## Lattice parameter a of BaSe (rock salt) as a function of pressure

We look for the pressure that brings the lattice parameter a of BaSe (rock salt) to 6.492 Å. A deviation of 0.004 Å is allowed. The method is PBEsol, in SIESTA. The choice of setting is limited to 0, 0.5, 1 and 1.5 GPa.

The calculation at 0 GPa comes first. It gives 6.564 Å. So far the value is too high. Since pressure usually shortens the lattice parameters, we move to 1 GPa. The result is 6.514 Å.

A straight line through the last two runs reaches the target at about 1.44 GPa. The nearest available setting is 1.5 GPa. It gives 6.491 Å. That is close enough. The search took three runs.

For reference, the table below shows each run in turn.

| pressure (GPa) | a (Å) |
|---|---|
| 0 | 6.564 |
| 1 | 6.514 |
| 1.5 | 6.491 |